Among 9 films that contain vanadium, we look for one whose density of states near the Fermi level is 0.64 states/eV per atom, allowing 0.02 states/eV per atom. Each candidate's density of states near the Fermi level is calculated in turn using PBE in Quantum ESPRESSO 7.5.

The following table gives the mean nearest-neighbour distance of every candidate, as found in earlier calculations.

```
candidate      crystal structure                     film  mean nearest-neighbour distance (Å)
TaVC2(11-20)                R-3m                    6.2 Å                               2.0294
Sr2VO4(001)               I4/mmm                   19.2 Å                               2.1197
VCoNiSi6(100)               I4mm                    7.2 Å                               2.3436
VSi(010)                    Amm2                    9.0 Å                               2.4758
VO2(001)                P4_2/mnm                    7.1 Å                               1.8316
TaVP2(010)                  Imm2                    8.2 Å                               2.4112
V3Ni2Pt4(001)                  –  13 Å, Ni at the surface                               2.6106
Nb3VN4(11-20)              P-6m2                    7.3 Å                               2.0843
VAg3(111)             Cu3Au type                    9.5 Å                               2.8587
```

To decide which candidate to try, we rely on earlier results for films that contain vanadium, in which those with a larger mean nearest-neighbour distance mostly also have a higher density of states near the Fermi level.

1. We start with TaVC2(11-20) and obtain a density of states near the Fermi level of 0.56 states/eV per atom.
2. As this falls short, the next choice is Sr2VO4(001), whose mean nearest-neighbour distance of 2.1197 Å is larger, and its result is 0.36 states/eV per atom.
3. The result for Sr2VO4(001) moved away from the target, against the rule of thumb, so the mean nearest-neighbour distance is not all that counts. The search continues nonetheless. Since the result is below the target, we turn to a crystal with a larger mean nearest-neighbour distance, namely VSi(010) (2.4758 Å). It gives 0.64 states/eV per atom.

This crystal satisfies the target of 0.64 states/eV per atom, which ends the search.